### Search over pressure for a target elastic constant C11 in CdTe (zinc blende)

The pressure is sought at which CdTe (zinc blende) has an elastic constant C11 of 64.9 GPa (tolerance 0.8 GPa). Runs are done with PBEsol in VASP. Runs can only be made at the following settings: 0, 1, 2, 3 and 4 GPa.

A first run at 0 GPa gives a value of 53.0 GPa. With 1 GPa, the next run gives 56.9 GPa. This follows from the first run, which used the outermost setting and returned a value that was too low, so only one side of the range was left to search. A straight line through the last two runs reaches the target at about 3.1 GPa. The nearest available setting, 3 GPa, gives 65.2 GPa. This is within tolerance of the target, and the search ends.

For reference, the following table gives every run made so far, in chronological order.

<table>
<tr><th>pressure (GPa)</th><th>C11 (GPa)</th></tr>
<tr><td>0</td><td>53.0</td></tr>
<tr><td>1</td><td>56.9</td></tr>
<tr><td>3</td><td>65.2</td></tr>
</table>